It is to be determined at which biaxial strain in the (001) plane a density of 3.164 g/cm³ ± 0.010 g/cm³ is obtained for Mg4VN4 (P-43m). PBEsol calculations are run in Quantum ESPRESSO for this. Runs can be performed at the following settings only: -2.4, -1.2, 0, +1.2 and +2.4 %.

A first run at 0 % gives 3.114 g/cm³.

Because stretching a crystal usually lowers its density, a value that is too low indicates on which side the next setting should lie. The setting -2.4 % was taken and yielded 3.222 g/cm³.

A straight line through the last two runs reaches the target at about -1.1 %. The nearest available setting, -1.2 %, gives 3.167 g/cm³.

This result is accepted, as it falls within the tolerance of the target. The search required three runs.